Among 11 crystals that contain titanium, we searched for one with a maximum lasting d-shell moment of 0.04 μB to within 0.01 μB. Each candidate was calculated in turn with PBEsol+DMFT as implemented in w2dynamics. Before these calculations, the structures were relaxed with r2SCAN, which is a different method. The calculations assume a paramagnet at 600 K. Previous calculations give the maximum instantaneous d-shell moment of all candidates. They are summarised in the table that follows.

```
candidate              max. instantaneous moment of a d shell (μB)
TiVC (P4/nmm)                                                1.907
TiAl5 (R32)                                                  1.702
TiAlAgTe4 (I-4)                                              1.542
TiAlIrRu (F-43m)                                             1.504
TiSi (NiAs type)                                             1.645
Ti2SiGe (P2_1/c)                                             1.643
TiCr2Ga5 (I4/mmm)                                            3.478
TiCoSi (P-62m)                                               1.609
HfTiSi (P4/nmm)                                              1.653
Ti2W3N5 (P-6m2)                                              1.460
TiAlAu (half-Heusler)                                        1.638
```

For crystals that contain titanium, earlier results indicate that the maximum lasting d-shell moment is mostly larger where the maximum instantaneous d-shell moment is larger. The choice of candidates follows this trend.

For the first candidate, TiAlIrRu, the maximum lasting d-shell moment came out as 0.01 μB.

To raise the result, the next candidate needed a larger maximum instantaneous d-shell moment. TiAlAgTe4, with 1.542 μB, gave 0.04 μB.

It is therefore the crystal that was looked for. The search required two runs.